## Reaching a target lattice parameter b in NaMgP (P6_3mc) by adjusting the share of P replaced by Sb

This section asks what share of P replaced by Sb brings the lattice parameter b of NaMgP (P6_3mc) to 7.48 Å. A tolerance of 0.04 Å applies, and the calculations use MACE-MPA-0 in MACE 0.3.16. No settings other than 0, 25, 50, 75 and 100 % can be run.

The first setting tried is 75 %. It gives 8.11 Å. The value so far exceeds the target. To find the direction, a second run is made at 50 %, which gives 7.93 Å. The direction was correct, but the step was too short. The search continues at 25 %, which yields 7.72 Å. The value moved toward the target but did not reach it. A run further along, at 0 %, gives 7.48 Å. The target of 7.48 Å is thus met within the tolerance. The search ends after four runs.

All runs discussed so far are collected in the following table, in the order of their execution.

| share replaced (%) | b (Å) |
|---|---|
| 75 | 8.11 |
| 50 | 7.93 |
| 25 | 7.72 |
| 0 | 7.48 |